# Which of the lead-doped crystals has the wanted change in volume per atom

One of 11 lead-doped crystals is to be found whose change in volume per atom is 0.6 %, to within 0.1 %. PBE calculations in VASP 6.6.1 treat one candidate at a time.

Earlier calculations give the distance to the site's neighbours of each candidate:

| candidate | crystal structure | defect | mean distance to neighbours (Å) |
|---|---|---|---|
| ScAl3N4 | Pmm2 | Pb-doped, cell of 32 atoms | 2.2763 |
| LiVNiO4 | Cmcm | Pb-doped, cell of 28 atoms | 2.4004 |
| In2Ge2O7 | Fd-3m | Pb-doped, cell of 44 atoms | 2.2913 |
| Al2InP3 | P3m1 | Pb-doped, cell of 24 atoms | 2.7170 |
| Ga6AsP5 | R3 | Pb-doped, cell of 24 atoms | 2.7039 |
| Al2Ga3Sb5 | R3m | Pb-doped, cell of 30 atoms | 2.9635 |
| Al5GaN6 | P31m | Pb-doped, cell of 36 atoms | 2.2548 |
| Ba3Zr2HfO9 | P4/mmm | Pb-doped, cell of 30 atoms | 3.0213 |
| CaAl2InAs | P3m1 | Pb-doped, cell of 30 atoms | 2.9337 |
| Al2Ga3N5 | I-4m2 | Pb-doped, cell of 50 atoms | 2.2552 |
| Hf3Sb | P6_3/mmc | Pb-doped, cell of 24 atoms | 3.1645 |

Since earlier results for lead-doped crystals mostly pair a larger distance to the site's neighbours with a smaller change in volume per atom, the search is guided by the distance to the site's neighbours.

First candidate: Pb-doped Al2InP3, with 3.6 %. The value exceeds the target, so the choice moves to a larger distance to the site's neighbours. Pb-doped Hf3Sb (3.1645 Å) gives 0.6 %. This is the crystal sought, and the search stops here after two runs.